# Which strain along [010] under uniaxial stress gives AlInAsP (Pm) the wanted volume per atom

The task was to set the strain along [010] under uniaxial stress so that AlInAsP (Pm) had a volume per atom of 23.496 Å³, within 0.020 Å³. Calculations with PET-OMAD-S+D3(BJ) in UPET answered it. The available settings were -1.5, 0, +1.5 and +3 %. No others could be used.

We started at −1.5 %. The result was 23.210 Å³. We had a value that was too low. The physics was clear: stretching a crystal usually gives it more volume. So +1.5 % came next. Its result was 23.490 Å³. That fell within the tolerance. No further run was needed.